### Locating the strain along [0001] under uniaxial stress that sets the volume per atom of TiReSi (P-62m)

Calculations with r2SCAN in the unnamed code were used to find the strain along [0001] under uniaxial stress at which TiReSi (P-62m) has a volume per atom of 14.34 Å³, within 0.01 Å³. Calculations are available only at 0, +1, +2 and +3 %.

The starting point was 0 %, which gave 14.27 Å³. So far the result is too low. It is known that stretching a crystal usually gives it more volume. The search therefore moves to +2 %. There the value is 14.42 Å³.

A straight line through the last two runs reaches the target at about +0.9 %. The nearest available setting is +1 %, which gave 14.34 Å³. This lies within the tolerance of the target value. No further runs are needed.